The mean nearest-neighbour distance of InAs (zinc blende) was to be brought to 2.6210 Å, within 0.0030 Å, by choice of the pressure. The runs used PBEsol in VASP. Only the settings 0, 1, 2, 3 and 4 GPa were available for the runs.

The run at 0 GPa came first and gave 2.6378 Å. With the value so far too high, the search moved to the side indicated by the physics, because pressure usually brings the atoms closer together. The run at 1 GPa gave 2.6227 Å. This was close enough to 2.6210 Å, and the search was closed after two runs.